### GeO2 (rutile): adjusting pressure to reach a set band gap

Goal: a band gap of 1.85 eV (within 0.02 eV) for GeO2 (rutile), reached by changing the pressure. Calculations were done with PBE in Elk. All calculations started from structures that had been relaxed with PBEsol. Calculations could be set up at 0, 2.5, 5, 7.5 and 10 GPa and at no other settings.

At 0 GPa, the first calculation gave 1.61 eV.
After the first run at the end of the range gave too low a value, the only settings left were on one side of it. We ran 5 GPa next. The result was 1.86 eV.
It lay within the tolerance, and the search stopped there.